At which biaxial strain in the (001) plane does the minimum optical phonon frequency of CaF2 (fluorite) reach 196.65 cm⁻¹, within 2.00 cm⁻¹? To answer this, we ran SevenNet-0+D3(BJ) calculations in SevenNet. Runs exist for -1, 0, +1 and +2 % and for no other settings.

The search begins at 0 %, with a result of 215.04 cm⁻¹.

The target is lower than that, but one point isn't enough to know which way to go. A run at +1 % gives 204.93 cm⁻¹.

A straight line through the last two runs reaches the target at about +1.8 %. The nearest available setting is +2 %, which gives 196.33 cm⁻¹.

It is within the tolerance, so the search is done after three runs.